### Screening of crystals of three elements for a given mean nearest-neighbour distance

This search looks for a mean nearest-neighbour distance of 2.6063 Å, within 0.0200 Å, among 12 crystals of three elements. Each candidate is calculated in turn with PBE in VASP 6.6.1. The following table gives the known mean atomic mass for all candidates.

```
candidate  structure  mean atomic mass (u)
FeCu5Sn6         R-3                  90.5
HfV3O8          Immm                  38.3
SmAl2Pd2      I4/mmm                  83.4
CoNi4Si10       Immm                  38.3
YSc2N3          P2/m                  36.8
KNa3Te2        P-4m2                  60.5
Al2SbP            Cm                  51.7
BaMgF4          R-3m                  39.6
Mn2NiAg       P4/mmm                  69.1
CrFeB           Fmmm                  39.6
Ge2Sn3C        I-4m2                  85.6
MoBrO          F-43m                  64.0
```

The choice of candidates follows a trend in earlier results for crystals of three elements. There, a higher mean atomic mass mostly comes with a larger mean nearest-neighbour distance.

Our first candidate, MoBrO, yields 2.2916 Å.

Since the value is below the target, we try SmAl2Pd2, with a higher mean atomic mass of 83.4 u. This gives 2.6829 Å.

Since the value is above the target, we try Mn2NiAg, with a lower mean atomic mass of 69.1 u. This gives 2.6137 Å.

With this result inside the tolerance, the search identifies this crystal and stops.